To find the biaxial strain in the (100) plane that brings the maximum zone-centre phonon frequency without LO shift of BaTiTe2H2 (Pmm2) to 1794.69 cm⁻¹ within 3.00 cm⁻¹, runs with SevenNet-0 in SevenNet are made at several settings. Runs could be performed at 0, +0.75, +1.5 and +2.25 % and at no other settings.

The first run, at +0.75 %, gives 1805.56 cm⁻¹.

With the result too high and no direction yet known, a second run is made at 0 %, giving 1821.61 cm⁻¹.

The last two runs, joined by a straight line, point to about +1.26 %. The closest available setting, +1.5 %, gives 1788.28 cm⁻¹.

Between +0.75 % and +1.5 %, which are neighbours among the available settings, the target of 1794.69 cm⁻¹ is crossed, yet both results miss the tolerance. Of these, +1.5 % comes closest at 1788.28 cm⁻¹. Linear interpolation places the target near +1.22 %.